Which of 14 crystals of space group Pmm2 has an effective electron mass of 0.652 mₑ, within 0.020 mₑ? The effective electron mass is calculated with LDA in SIESTA 5.4.2, one candidate at a time. For the record, PBEsol was used to relax the crystal structures before these values were calculated.

Earlier calculations already give the band gap of each candidate:

```
candidate  band gap (eV)
Al4SbAsP2          0.434
ScTaGe2O6          2.510
Ba2ZrTiO6          2.301
BaZr2PbO6          3.223
ScTaSn2O6          1.951
BaSrZr2O6          3.118
BaSrTi2O6          1.899
ScTaPb2O6          2.522
Nb2O5              1.221
Ba2HfTiO6          2.304
Ga4SbAsP2          0.394
Ba2TiSnO6          1.897
K2NbSbO6           0.332
Mg2ScTaO6          2.451
```

Earlier results for crystals of space group Pmm2 show that those with a larger band gap mostly have a larger effective electron mass, which helps guide the choice.

1. First up is Ga4SbAsP2, which gives 0.052 mₑ.
2. Below target. Next is ScTaSn2O6, chosen for its larger band gap (1.951 eV), and it gives 0.339 mₑ.
3. Too low, so the next pick has a larger band gap. That is ScTaPb2O6, at 2.522 eV, and it comes out at 0.318 mₑ.
4. Here the rule of thumb fails: ScTaPb2O6 lands further from the target. Band gap is clearly only part of the picture. The search continues. Since the value falls short, we turn to BaZr2PbO6, with a larger band gap of 3.223 eV. The result is 0.649 mₑ.

This crystal meets the target, so the search is done.